Determination of the biaxial strain in the (100) plane at which Al4W (I4/m) attains a target volume per atom

It was to be determined at which biaxial strain in the (100) plane the volume per atom of Al4W (I4/m) comes to 15.153 Å³ within 0.020 Å³. Calculations were performed with SevenNet at the SevenNet-0 level. Runs are available at -2.4, -1.2, 0, +1.2 and +2.4 % only.

The first run, at 0 %, gave 15.247 Å³.

A value that is too high has been obtained up to this point. Since stretching a crystal usually gives it more volume, the setting −2.4 % is selected next, and the result is 15.059 Å³.

A linear estimate from the two most recent runs gives about −1.2 %. Since −1.2 % is the nearest available setting, it was used. The result was 15.145 Å³.

The target of 15.153 Å³ is thus met within the tolerance, and the search is ended after three runs.

The complete sequence of runs is given in the following table.

```
strain (%)	volume per atom (Å³)
0	15.247
-2.4	15.059
-1.2	15.145
```